**Adjusting the film height of SnSb2Te2Se2 (single layer) by strain along a shortest lattice vector under uniaxial stress**

At which strain along a shortest lattice vector under uniaxial stress does SnSb2Te2Se2 (single layer) have a film height of 11.05 Å, within 0.01 Å? Calculations with PBE in GPAW provide the answer. Runs exist for 0, +0.8, +1.6 and +3.2 % and for no other settings, so the question has to be answered on this grid.

At 0 %, the starting point, the result is 11.13 Å. Since the first run, made at the end of the range, gave a value that was too high, every setting that could lower it lies on the same side. We take +0.8 % next and find 11.09 Å.

Drawing a straight line through the last two results, we expect the target near +1.60 %. We run the closest available setting, +1.6 %, and obtain 11.05 Å. With this value inside the tolerance, the search is complete after three runs.